# Tuning the change in volume per atom of LiAl (Fd-3m) through the pressure

This search seeks the pressure for which the change in volume per atom of LiAl (Fd-3m) equals -12.85 % within 0.70 %. All runs are LDA calculations in SIESTA 5.4.2. Only the settings 5, 10, 15 and 20 GPa are available for calculation.

Run 1 is at 5 GPa and gives -7.67 %.
A value that is too high at the end of the range leaves only one direction open. This was the case for the first run. The next run used 15 GPa. The calculation gave -17.53 %.
The last two runs, joined by a straight line, point to about 10.3 GPa. The closest available setting, 10 GPa, gives -13.24 %.
The target is met within the tolerance. The search ends with this run.